Among 12 crystals that contain silicon, we look for a minimum direct gap of 1.75 eV, within 0.09 eV. The minimum direct gap of each candidate is calculated in turn, with r2SCAN+D3(BJ) in GPAW. The crystal structures were relaxed beforehand with a different method, PBE+D3(BJ). The table below lists the mean atomic mass of each candidate, which is already known.

```
candidate,structure,mean atomic mass (u)
BaSiN2,P3m1,48.36
SiS2,Ibam,30.74
SiGeN2,P3m1,32.18
SiPCl,Ima2,31.50
SiAsCl,Ima2,46.15
SiC,P6_3mc,20.05
SiPBr,Ima2,46.32
SiSeS,P3m1,46.37
ZnSiN2,R3m,30.37
MgSiN2,R3m,20.10
SiGeN2F2,Cmmm,27.79
Si3Ge3As2P4,Cm,47.99
```

Among crystals that contain silicon, a higher mean atomic mass has mostly gone with a smaller minimum direct gap in earlier results. This tells us where to look first.

For MgSiN2, our first candidate, the calculation gives 2.16 eV.

Too high. We therefore choose SiGeN2F2, with a higher mean atomic mass of 27.79 u, and obtain 2.46 eV.

With SiGeN2F2, the result moved away from the target although the mean atomic mass pointed the other way. We take this into account and go on. To bring the result down, we pick a crystal with a higher mean atomic mass, namely SiGeN2 at 32.18 u. The calculation gives 1.69 eV.

So this crystal fits the target within the tolerance, and we stop here.